Locating a target electron affinity among single layers

Among 9 single layers, the search is for one with an electron affinity of 5.258 eV within 0.070 eV, using vdW-DF-cx calculations in SIESTA, one candidate at a time. Structures used here come from an earlier relaxation with r2SCAN+D3(BJ).

Earlier calculations give the band gap of each candidate, as listed below.

| candidate | band gap (eV) |
|---|---|
| HfSn2SeS5 | 0.742 |
| In6Se5S | 1.688 |
| Hf4Se3S5 | 0.900 |
| Hf2Se3S | 0.740 |
| BiSb5Te9 | 0.762 |
| GaSe | 2.210 |
| ZrHf2Se2S4 | 0.897 |
| Zr3Hf2S10 | 1.143 |
| AlTe | 1.952 |

Guiding the choice is a trend seen in earlier results for single layers, where a larger band gap mostly goes with a smaller electron affinity. The first candidate is HfSn2SeS5, with an electron affinity of 5.700 eV. This is too high, so a crystal with a larger band gap is next: Zr3Hf2S10, with 1.143 eV. It gives 5.234 eV. Here the search stops, since this crystal meets the target within the tolerance.